Selecting a crystal from crystals of four elements by its minimum direct gap

The minimum direct gap of 15 crystals of four elements is to be calculated with PBE0@PBE in GPAW 26.7.0, one candidate at a time, until one meets 1.1 eV within 0.2 eV. All structures had previously been relaxed with rev-vdW-DF2, a different method from the one used for the properties. The table below gives the known mean atomic mass of each candidate.

```
candidate    structure  mean atomic mass (u)
WMo2Se2S4         P3m1                    74
GeBi3SbTe7        P3m1                   143
Mg2CdPbO4         P4mm                    54
Ge3SnSe3S           Pm                    76
AlInTeSe          P3m1                    87
Mg2CdSnO4         P4mm                    43
Ge3SnTe2Se2         Pm                    94
WSiAs2O8            Pm                    41
ZrHfSeS3          P3m1                    74
Al3GaB2N6           Cm                    21
GeBiSbSe4           Cm                   103
Ge7SnSe6S2          Pm                    73
HgWSeO6        P-42_1m                    62
BiSbTe2Se          R3m                   133
GeBi3SbS7         P3m1                    87
```

Earlier results for crystals of four elements show that those with a higher mean atomic mass mostly have a smaller minimum direct gap, and this guided the choice of candidates.

The first calculation, for HgWSeO6, yields 4.6 eV. The value exceeds the target, so the next candidate has a higher mean atomic mass. This is GeBi3SbTe7, with 143 u, and it gives 1.1 eV. That places it within the tolerance, and the search concludes after two runs.